For TaNbN2 (P-6m2), the share of N replaced by C was sought at which the lattice parameter a equals 2.987 Å to within 0.007 Å, using UPET 0.3.1 with PET-OMat-S. Runs can be carried out at 0, 25, 50, 75 and 100 % and at no other settings.

An initial calculation at 100 % resulted in 3.115 Å.

The first run was made at the extreme end of the available settings, and its result was too high. Only settings on one side therefore remain, and 75 % was taken next. It gave 3.074 Å.

A straight line through the last two runs reaches the target at about 22 %. The nearest available setting, 25 %, gave 3.009 Å.

Joining the last two results by a straight line puts the target at roughly 8 %. At 0 %, the nearest available setting, the result was 2.982 Å.

The target of 2.987 Å is thereby met within the tolerance, and the search was stopped.